The task is to find the share of S replaced by Se at which LaS (rock salt) has a volume per atom of 25.30 Å³, to within 0.20 Å³. Calculations with PBE, run in Quantum ESPRESSO 7.5, are used for this. For this question, the available settings are 0, 33.3, 66.7 and 100 % only.

The first run, at 100 %, gives 28.46 Å³.

An extreme setting was used first, and the value it produced is above the target. Because no setting lies further out, the search proceeds inward to 33.3 %, which gives 26.44 Å³.

The value moved toward the target without reaching it, so we continue to 0 %. The result is 25.44 Å³.

This is within the tolerance, so the search ends.